We ask at which share of Se replaced by Te the maximum zone-centre vibration frequency of Cd4Se3S (P-43m) reaches 251 cm⁻¹, within 1 cm⁻¹. We answer this with PBEsol calculations in GPAW. Calculations are available only at 0, 33.3, 66.7 and 100 %.

At 66.7 %, the first calculation yields 245 cm⁻¹.

This is below the target. We probe a second setting, 33.3 %, to find the trend. The result is 250 cm⁻¹. The target, 251 cm⁻¹, is thus met within the tolerance. In total the search took two runs.